**Finding the biaxial strain in the (0001) plane that gives W2Mo (CdI2 type) its target Fermi velocity**

The question for W2Mo (CdI2 type) is at which biaxial strain in the (0001) plane its Fermi velocity reaches 8.39 ×10⁵ m/s, within 0.02 ×10⁵ m/s. We answer it with SCAN calculations in VASP 6.6.1. Structural relaxation was done separately and earlier, with PBEsol. We can run the calculations at -1.5, -0.75, 0, +0.75 and +1.5 % and at no other settings.

Our first run is at 0 %. It comes out at 8.49 ×10⁵ m/s. That is too high, and one run does not show which way to move, so the second run goes at -0.75 %. It gives 8.57 ×10⁵ m/s. A straight line through the last two runs reaches the target at about +0.94 %. The nearest available setting is +0.75 %, which gives 8.38 ×10⁵ m/s. Good enough: it is inside the tolerance band around 8.39 ×10⁵ m/s, so no further runs are needed.